We want the thickness of a film with (11-20) faces that brings the minimum direct gap of Zn2SeS (P3m1) to 2.7 eV, with a tolerance of 0.1 eV. To find it, we run calculations with LDA in VASP at several settings. Keep in mind that results can be obtained for 3.8, 5.8, 7.7 and 9.6 Å only, so those are the settings we can check.

At 9.6 Å, the first calculation gives 2.2 eV. We began at one end of the range and got a value below the target. The search can only continue in one direction now. Trying 5.8 Å gives 2.4 eV.

That step helped but fell short. Going on to 3.8 Å gives 2.8 eV. This meets the target of 2.7 eV within the tolerance, which took three runs in all.

For reference, here are all the runs from this exercise, in the order they were carried out.

```
thickness (Å)  minimum direct gap (eV)
9.6                                2.2
5.8                                2.4
3.8                                2.8
```